Here the aim is to adjust the share of Al replaced by In until the mean nearest-neighbour distance of Al4GaSb5 (Imm2) comes within 0.0050 Å of 2.6830 Å. Each run is a calculation with r2SCAN in VASP 6.6.1. The calculations can be carried out only at the following settings: 0, 25, 50, 75 and 100 %.

We begin at 0 % and obtain 2.6702 Å.
With the first run at an end of the range and its result too low, the remaining candidates lie on one side. 25 % is run next and gives 2.6826 Å.
This is within the tolerance of the target, so the search ends here after two runs.